Among 14 bismuth-doped crystals, one with a maximum gap near the Fermi level of 1.85 eV within 0.10 eV is sought. The calculations use PBEsol in the unnamed code, one candidate at a time.

Earlier calculations already provide change in volume per atom for all candidates, summarised in this table.

\begin{tabular}{lrrr}
\hline
candidate & crystal structure & defect & change in volume (\%) \\
\hline
Al3In4Sb7 & Cm & Bi-doped, cell of 42 atoms & 0.403 \\
Y2Si2O7 & P2\_1/m & Bi-doped, cell of 44 atoms & 1.732 \\
In2Si2O7 & C2/m & Bi-doped, cell of 33 atoms & 1.870 \\
In2S3 & R-3c & Bi-doped, cell of 40 atoms & 1.490 \\
SiSnSe2S2 & C2 & Bi-doped, +3\% biaxial strain in the (001) plane, cell of 30 atoms & 1.858 \\
ZrGeO4 & P4/nbm & Bi-doped, cell of 24 atoms & 5.521 \\
Ge4Sn2Te3Se3 & Cm & Bi-doped, cell of 36 atoms & 0.076 \\
AgCSN & C2/c & Bi-doped, cell of 32 atoms & 3.712 \\
SiC & R3m & Bi-doped, cell of 40 atoms & 3.278 \\
MgPbTeSe & R3m & Bi-doped, cell of 28 atoms & -0.010 \\
CaAl2O4 & P2\_1/m & Bi-doped, cell of 28 atoms & 3.338 \\
TlAgTe & Pnma & Bi-doped, cell of 24 atoms & 0.042 \\
Ge2SnO6 & C2/c & Bi-doped, cell of 36 atoms & 1.631 \\
Ga2Se3 & Cc & Bi-doped, cell of 50 atoms & 0.990 \\
\hline
\end{tabular}

For bismuth-doped crystals, earlier results indicate that maximum gap near the Fermi level is mostly larger where change in volume per atom is larger. The search uses this to pick candidates.

For the first candidate, Bi-doped In2S3, the maximum gap near the Fermi level comes out at 0.62 eV. Since the result is too low, Bi-doped CaAl2O4 is chosen next for its larger change in volume per atom of 3.338 %, and it gives 2.64 eV. Next, Bi-doped SiC is chosen, since its change in volume per atom of 3.278 % lies nearest to the 2.615 % given by a straight line through the last two results. It gives 1.55 eV. Closest so far is Bi-doped SiC, at 1.55 eV. Based on the results and the search rule, the wanted change in volume per atom lies between 3.278 % and 3.338 %, but none of the candidates still untried falls there. The search is therefore closed without a match.